Which of 15 crystals that contain tantalum has a formation energy of -1.2203 eV/atom, within 0.1000 eV/atom? We calculated the formation energy with LDA in VASP 6.6.1, one candidate at a time.

Earlier calculations provide the volume per atom for all candidates, as summarised below.

```
candidate                  volume per atom (Å³)
TaNiGe (P6_3mc)                           13.90
LuScTa2O8 (I-4m2)                         13.14
TaNbGa2O8 (I-4m2)                         10.81
ZrTiTa2Si2 (Amm2)                         16.21
TaMoSiC (R3m)                             13.14
TaWMoAs2P (Cm)                            15.54
TaNO (P2_1/c)                             10.43
TaSnPb2O6 (P4/mmm)                        13.27
Ta3Al3N8 (P-6)                            13.68
TaNbMo2 (Pmmm)                            16.04
TaNbW2Se8 (Cmmm)                          21.60
BaTaO3 (cubic perovskite)                 13.25
Ta2HgMo (Heusler)                         17.19
HfTaCrN3 (P3m1)                            9.84
BaTaNb2O6 (Cm)                            12.68
```

For crystals that contain tantalum, earlier results indicate that the formation energy is mostly higher where the volume per atom is larger. The search made use of this relation. The calculation for TaNbW2Se8, taken first, gives -0.4108 eV/atom. As the result exceeds the target, we turned to a crystal with a smaller volume per atom, namely Ta2HgMo (17.19 Å³), which yields 0.2693 eV/atom. The value for Ta2HgMo departs further from the target, against the expected trend, so the volume per atom evidently does not determine the outcome alone. Since the result is too high, Ta3Al3N8, whose volume per atom is smaller at 13.68 Å³, was calculated next, giving -1.2879 eV/atom. With the tolerance met, this crystal is identified as the one sought.